Finding a crystal with a chosen ionisation energy among films that contain sulfur

This section searches 9 films that contain sulfur for an ionisation energy of 4.820 eV within 0.080 eV. Each candidate is calculated in turn with HSE06@PBE in GPAW 26.7.0. Before these calculations, the crystal structures are relaxed with LDA.

Earlier calculations give the band gap of each candidate, as the following table lists.

```
candidate,crystal structure,film,band gap (eV)
MgHgS2(11-20),R3m,4.1 Å,3.6
ZrPbS3(010),Pnma,3.7 Å,3.3
K2S(111),antifluorite,8.3 Å,3.0
AlInS3(10-10),P6_3/mmc,6.8 Å,2.1
LiAgS(100),Cmcm,6.8 Å,3.0
Zr2SN2(11-20),P6_3/mmc,7.1 Å,2.7
Zn3SeS2(100),Imm2,3.8 Å,3.9
MgSnSeS(11-20),R3m,3.9 Å,3.0
K2PtS2(010),Immm,13.7 Å,1.7
```

Earlier results for films that contain sulfur show that those with a larger band gap mostly have a higher ionisation energy. This guides the choice of candidates.

We begin with Zn3SeS2(100), which gives 6.695 eV. Since the result is too high, the next candidate has a smaller band gap. We choose Zr2SN2(11-20) (2.7 eV) and obtain 6.222 eV. This is too high, so we turn to a crystal with a smaller band gap: K2PtS2(010), with 1.7 eV, which gives 4.770 eV. This crystal meets the target of 4.820 eV, and the search stops.